For B2AsP (P-4m2), we looked for the share of B replaced by Al at which the maximum zone-centre vibration frequency was 709 cm⁻¹, give or take 20 cm⁻¹. We ran r2SCAN in the unnamed plane-wave code at one setting after another. We could only run calculations at 0, 25, 75 and 100 %, so we limited the search to these settings.

As a starting point we chose 0 %. The result was 765 cm⁻¹. We had started at one end of the range, and the result there was already too high. Because no setting lay further out on that side, the search could only continue in the other direction. The next run used 75 % and returned 607 cm⁻¹.

Using a linear estimate from the last two runs, we expected the target at about 27 %. The run at 25 %, the nearest available setting, gave 698 cm⁻¹. The value lay within the tolerance, and the search was complete after three runs.